Calculations with PBEsol in VASP serve to locate the strain along [001] under uniaxial stress at which AlInP2 (P-4m2) reaches a uniaxial stress of -0.660 GPa, within 0.070 GPa. The available settings were limited to -1, -0.5, +0.5 and +1 %.

The first run, at +1 %, gives 0.680 GPa.

The value so far is too high. Since more stretching needs more tensile stress, the next setting is +0.5 %, which gives 0.336 GPa.

The last two runs, joined by a straight line, point to about -0.95 %. The run is made at -1 %, the nearest available setting, with a result of -0.645 GPa.

Here the target of -0.660 GPa is met within the tolerance, after three runs in total.